## A crystal with the wanted maximum zone-centre phonon frequency without LO shift among crystals that contain cerium

The task is to find, among 14 crystals that contain cerium, one whose maximum zone-centre phonon frequency without LO shift is 253.50 cm⁻¹, within 20.00 cm⁻¹. I calculate candidates one by one with SevenNet-0 in SevenNet 0.13.0. Earlier calculations give the volume per atom for each candidate, listed below.

```
candidate      structure  volume per atom (Å³)
LaCeCd3Pb3         P-4m2                 28.12
CeGeO4            I4_1/a                 12.42
CeO            rock salt                 15.47
Ce2ZrZnO6          Fm-3m                 13.52
LaCe2O3            P-3m1                 16.09
Ce2YScO6            P3m1                 14.08
CeSc2PbO6            R32                 13.53
CeGa2PbO6            R32                 12.12
CeTeO       half-Heusler                 25.13
CeSO        half-Heusler                 18.47
Ce2InRuO6         P4/mmm                 13.40
Ce2ZrS6            P-3m1                 22.64
Ce2SiSnO8          I-4m2                 14.26
CeCdCuO4            I4mm                 12.85
```

I let earlier results for crystals that contain cerium guide the choice. In those, the maximum zone-centre phonon frequency without LO shift is mostly lower where the volume per atom is larger. For Ce2ZrZnO6, the first candidate, the maximum zone-centre phonon frequency without LO shift comes out at 800.29 cm⁻¹. That is too high, so I take a crystal with a larger volume per atom next: CeTeO, whose volume per atom is 25.13 Å³. It gives 194.19 cm⁻¹. The linear estimate from the last two results points to a volume per atom of about 23.99 Å³. Ce2ZrS6 is nearest among those left, with 22.64 Å³, and comes out at 263.30 cm⁻¹. This meets the target 253.50 cm⁻¹ within the tolerance, and the search ends with this crystal.